The task is to find the biaxial strain in the (0001) plane that brings the volume per atom of Ni2CuSn (R3m) to 13.00 Å³ within 0.03 Å³. I use PBEsol in VASP for each run. Only the following settings can be computed: -2, -1, 0, +1 and +2 %.

The first run, at −2 %, gives 12.57 Å³. With the value too low, I use the fact that stretching a crystal usually gives it more volume and pick 0 % next. This gives 12.86 Å³. A straight line through the last two runs reaches the target at about +1.0 %. The nearest available setting is +1 %, which gives 13.02 Å³. That is close enough to the target of 13.00 Å³, and I stop.